Calculations with PBEsol+D3(BJ) in SIESTA determine which share of Sb replaced by Te brings the lattice parameter a of GaInSb2 (P3m1) to 4.4796 Å, within 0.0060 Å. The settings at which a run can be performed are 0, 5.56, 12.5 and 25 %, and no intermediate values are available.

The search starts at 25 %, which gives 4.5541 Å.

The first run used the outermost setting and gave a value that is too high. Only settings on one side remain, so the next run uses 12.5 %. It gives 4.4784 Å. This is within the tolerance of the target, and the search stops after two runs.